The task is to find the biaxial strain in the (0001) plane at which the density of SiC (P6_3mc) reaches 3.067 g/cm³, to within 0.006 g/cm³. Calculations with vdW-DF-C09 in SIESTA are used to answer it. The settings that can be calculated are 0, +0.75, +1.5 and +2.25 %. Values in between cannot be run.

The initial run was made at 0 % and gave 3.148 g/cm³. The result stands too high, and stretching a crystal usually lowers its density. On that basis +0.75 % is chosen next and gives 3.106 g/cm³. The last two runs, joined by a straight line, point to about +1.45 %. The run at +1.5 %, the nearest available, gives 3.064 g/cm³. That lies within tolerance, and no further runs are needed.

All calculations referred to above are set out below in the order performed.

| strain (%) | density (g/cm³) |
|---|---|
| 0 | 3.148 |
| 0.75 | 3.106 |
| 1.5 | 3.064 |